At which shear strain between [0001] and [11-20] does the mean nearest-neighbour distance of Sr3Au2 (R-3) come to 3.231 Å, within 0.001 Å? The following runs with PBE in Quantum ESPRESSO 7.5 settle this. Only the settings 0, +1.12, +2.25 and +3.38 % can be used for runs.

We start at +1.12 % and obtain 3.225 Å. That falls short of the target. To learn which way to move, we run a second calculation at +3.38 % and obtain 3.214 Å. Drawing a straight line through the last two results, we expect the target near −0.1 %. We run the closest available setting, 0 %, and get 3.231 Å. Since this is close enough to 3.231 Å, within the tolerance, no further runs are needed. The search took three runs in total.